### BeO (wurtzite): the shear strain between [0001] and [11-20] required for a given minimum direct gap

It was to be found at which shear strain between [0001] and [11-20] the minimum direct gap of BeO (wurtzite) comes to 9.464 eV, within 0.004 eV. For this, calculations were run with HSE06 in VASP 6.6.1. All structures used here had first been relaxed with PBEsol. Calculations are restricted to the settings 0, +1.12, +2.25 and +3.38 %, and no others can be run.

A value of 9.517 eV was obtained from the first run, at 0 %.
Since the first run already used an extreme setting and its value came out too high, the search could only continue in one direction. The next run was made at +1.12 %, which gave 9.499 eV.
The last two runs, joined by a straight line, reach the target at about +3.3 %. The run at +3.38 %, the nearest available setting, gave 9.427 eV.
A linear estimate from the last two runs puts the target at about +2.2 %, so the nearest setting available, +2.25 %, was used next. It gave 9.465 eV.
The tolerance is met by this value, so the search was concluded.